This entry documents a search for the biaxial strain in the (001) plane at which W3MoO12 (I4mm) attains a density of 6.287 g/cm³ (tolerance 0.005 g/cm³), using PBEsol in VASP. The search is restricted to the computed settings, namely -0.5, 0, +0.5 and +1 %.

Starting at 0 %, the value obtained is 6.252 g/cm³.

As stretching a crystal usually lowers its density, and the value obtained so far was too low, the search continued with −0.5 %. The result was 6.286 g/cm³. This value lies within the tolerance of the target, and the search stops after two runs.